Calculations with PBE+D3(BJ), performed in Quantum ESPRESSO 7.5, are used to determine the biaxial strain in the (0001) plane at which AlGaSeS (P3m1) attains a mean nearest-neighbour distance of 2.384 Å, to within 0.002 Å. The set of settings at which calculations were possible is limited to -1.2, 0, +1.2 and +2.4 %.

At 0 %, the initial run yields 2.396 Å.

The value obtained so far is too high. Since stretching a crystal usually moves its atoms apart, the next run uses -1.2 %, which gives 2.384 Å.

This value meets the target of 2.384 Å within the tolerance, so no further runs are required.